## A target maximum zone-centre phonon frequency without LO shift among crystals that contain selenium

The aim is to find, among 11 crystals that contain selenium, a crystal whose maximum zone-centre phonon frequency without LO shift comes to 219 cm⁻¹ within 6 cm⁻¹. The maximum zone-centre phonon frequency without LO shift of one candidate at a time is calculated with rVV10 in the unnamed code.

Earlier calculations supply the volume per atom of the candidates, and the table below gathers these values.

```
candidate          volume per atom (Å³)
Cd4Te2SeS (Pmm2)                 27.005
BiSb3Te2Se4 (Cm)                 30.564
Pt2TeSeS2 (P3m1)                 21.814
ZnPbSe2 (P3m1)                   30.683
Sc2Se3 (Pnma)                    21.771
TaSe5 (Cmcm)                     25.704
GeSe (Pnma)                      25.071
ZrHfSe2S2 (P3m1)                 24.398
Sn3Te5Se (R3)                    31.743
WMoSe4 (P-6m2)                   21.357
Pt3SnSe4S4 (P2/m)                21.647
```

Earlier results for crystals that contain selenium show that those with a larger volume per atom mostly have a lower maximum zone-centre phonon frequency without LO shift, and this guided the choice of candidates.

The search begins with ZnPbSe2, and the calculation gives 189 cm⁻¹. That result is too low, so the next candidate is a crystal with a smaller volume per atom: BiSb3Te2Se4, whose volume per atom is 30.564 Å³. It gives 171 cm⁻¹. With BiSb3Te2Se4, the result moved the wrong way despite the rule of thumb, so other factors besides the volume per atom play a part. The search is continued. Since the value lies below the target, the search moves to a smaller volume per atom and takes Cd4Te2SeS (27.005 Å³), which yields 216 cm⁻¹. That result matches the target of 219 cm⁻¹, so this crystal is the one that was sought.